Candidates: 14 films with (110) faces that contain copper. The surface energy of each is calculated in turn with EAM in LAMMPS until one reaches 1.69 J/m² within 0.02 J/m².

Known mean nearest-neighbour distances of the candidates, from earlier calculations, are as follows.

| candidate | crystal structure | film | mean nearest-neighbour distance (Å) |
|---|---|---|---|
| NiCu(110) | P4/mmm | 10.5 Å | 2.5019 |
| Ti2AlCu(110) | Pmmm | 7.0 Å | 2.7593 |
| CoNi2Cu3(110) | Pmmm | 8.2 Å | 2.4930 |
| Al4Cu(110) | I4/mmm | 6.0 Å | 2.6171 |
| CoCuAuPt(110) | Pmm2 | 8.9 Å | 2.5705 |
| Cu2AgPt(110) | Pmm2 | 6.6 Å | 2.5649 |
| Zr2Cu(110) | I4/mmm | 11.3 Å | 2.7854 |
| TiCu(110) | P4/nmm | 4.4 Å | 2.6097 |
| ZrTiCu2(110) | P4/mmm | 6.7 Å | 2.6736 |
| ZrAlCu2(110) | Heusler | 8.7 Å | 2.6702 |
| FeCu3(110) | P4/mmm | 5.4 Å | 2.5258 |
| NiCu3(110) | Pmmm | 8.3 Å | 2.5000 |
| CoNi2Cu(110) | P4mm | 5.3 Å | 2.4848 |
| CuAu(110) | P4/mmm | 12.3 Å | 2.6470 |

For films with (110) faces that contain copper, earlier results show that those with a larger mean nearest-neighbour distance mostly have a lower surface energy. The next candidate is chosen on this basis.

1. First run: Cu2AgPt(110), giving 1.60 J/m².
2. The result is below the target, so the next candidate has a smaller mean nearest-neighbour distance: FeCu3(110), at 2.5258 Å. It gives 1.55 J/m².
3. Against the rule of thumb, FeCu3(110) moved the result away from the target. The mean nearest-neighbour distance does not determine the outcome alone. The search goes on. To raise the value, a crystal with a smaller mean nearest-neighbour distance is taken: CoNi2Cu(110), at 2.4848 Å. Its result is 1.83 J/m².
4. A straight line through the last two results places the target at a mean nearest-neighbour distance of about 2.5053 Å. Of the remaining candidates, NiCu(110) is nearest, at 2.5019 Å, and gives 1.68 J/m².

This crystal satisfies the requirement, so no further candidates are checked. Total: four runs.